Which of 11 crystals that contain lead has a band gap of 4.373 eV, within 0.100 eV? The band gap is calculated with mBJ in VASP 6.6.1, one candidate at a time. All structures used here come from an earlier relaxation with r2SCAN.

The mean atomic mass of each candidate is already known and is listed below.

```
candidate	structure	mean atomic mass (u)
SnPb3S4	Pmm2	108.57
YTaPb2O6	Pmm2	78.03
BaSrPb2O6	Pmma	73.53
Sr2SnPbO6	I4/m	59.71
ZrSnPb2O6	Cm	72.03
ZrSnPb2O6	Fm-3m	72.03
CaZr2PbO6	Pmm2	52.57
Sc2PbB2O7	R32	35.89
NaPb2BiO6	P4mm	74.24
NbAlPb2O6	Amm2	63.03
PbZrO3	Pnma	69.28
```

In previous results for crystals that contain lead, the band gap is mostly smaller when the mean atomic mass is higher. That trend guides which candidate to try.

For Sc2PbB2O7, the first candidate, the result is 5.673 eV. Above the target. Next is Sr2SnPbO6, with a mean atomic mass of 59.71 u, which is higher. The calculation gives 1.861 eV. From the last two results, a straight line meets the target at a mean atomic mass of roughly 44.01 u. Among those left, CaZr2PbO6 is nearest with 52.57 u, and its result is 4.347 eV. Since this lies within the tolerance, the search ends with this crystal.